Using VASP at the PBE level, I search for the biaxial strain in the (100) plane that brings the density of La4TeS3O4 (Cm) to 5.621 g/cm³, with a tolerance of 0.007 g/cm³. Only the settings -1, -0.5, 0, +0.5 and +1 % could be computed, so the answer has to be chosen from among them.

I begin at 0 %, where I find 5.634 g/cm³. At this point my result was too high. It is known that stretching a crystal usually lowers its density, so the next setting I chose was +1 %, and it yielded 5.562 g/cm³.

The runs at 0 % and +1 % enclose the target. A run at +0.5 % in between yields 5.598 g/cm³. No setting met the target. The target of 5.621 g/cm³ lies between the results for 0 % and +0.5 %, which are neighbouring settings, but neither result is within the tolerance. The closest is 0 %, with 5.634 g/cm³. A linear interpolation between the two suggests the target would be reached at about +0.18 %.